The aim here is to find the biaxial strain in the (010) plane at which PtIr7 (Cmmm) has an in-plane stress of -18.3 GPa to within 2.0 GPa. We address this with r2SCAN in VASP 6.6.1. Runs are available at -2.4, -1.2, +1.2 and +2.4 % and at no other settings.

The first run, at -1.2 %, gives -7.9 GPa.

The value so far is too high. Since more stretching needs more tensile stress, the next run moved to -2.4 %, which gave -17.0 GPa. This is close enough to -18.3 GPa to satisfy the tolerance, and the search stops at this point.